At which strain along [010] under uniaxial stress does the transverse strain of TiTa2WSi4 (Pmm2) come to 0.50 %, within 0.05 %? Calculations with PBE, carried out in Quantum ESPRESSO 7.5, are used to answer this. Only the settings -1, -0.5, +0.5 and +1 % are available for the runs.

Starting at −0.5 %, the calculation gives 0.23 %.

The result so far is too low, and since a crystal that is stretched in one direction usually shrinks across it, the setting −1 % is the appropriate next step. It gives 0.50 %. The result agrees with the target of 0.50 % within the tolerance, so the search is complete after two runs.